Which of 12 crystals of space group Amm2 has a band gap of 0.66 eV, within 0.09 eV? To find out, I calculated the band gap for one candidate at a time. I used PBE in GPAW. The crystal structures had been relaxed with LDA before these calculations.

The following table gives the mean atomic mass of each candidate, which is already known.

\begin{tabular}{lr}
\hline
candidate & mean atomic mass (u) \\
\hline
BaCaTi2O6 & 37 \\
Mg3Hf3Tl2 & 127 \\
CsNa5S6 & 37 \\
TiTaAl4 & 56 \\
Ga4AsP3 & 56 \\
Na5LiS6 & 26 \\
LaHfPt2 & 177 \\
In4AsP3 & 78 \\
Sr2HfTiO6 & 50 \\
Cu3Au3Bi2 & 150 \\
Cu3Au3Sn2 & 127 \\
Al4AsP3 & 34 \\
\hline
\end{tabular}

Among crystals of space group Amm2, a higher mean atomic mass mostly goes with a smaller band gap. This is known from earlier results. It helps us choose the next candidate.

First, Cu3Au3Bi2 is calculated. The result is 0.00 eV. The last result is below the target. So I looked for a lower mean atomic mass. Cu3Au3Sn2 has a mean atomic mass of 127 u and gives 0.00 eV. Since the value is too low, the search moves to a lower mean atomic mass. The next candidate is In4AsP3, with 78 u. It gives 0.55 eV. This result is too low. So the next candidate should have a lower mean atomic mass. I chose TiTaAl4, with a mean atomic mass of 56 u. It gives 0.00 eV. For TiTaAl4, the value went further from the target. This does not fit the rule of thumb. The mean atomic mass alone does not decide the result. I continued the search. Since the value is too low, the search moves to a lower mean atomic mass. The next candidate is Na5LiS6, with 26 u. It gives 0.68 eV. The target of 0.66 eV is met within the tolerance. The search over crystals took five runs.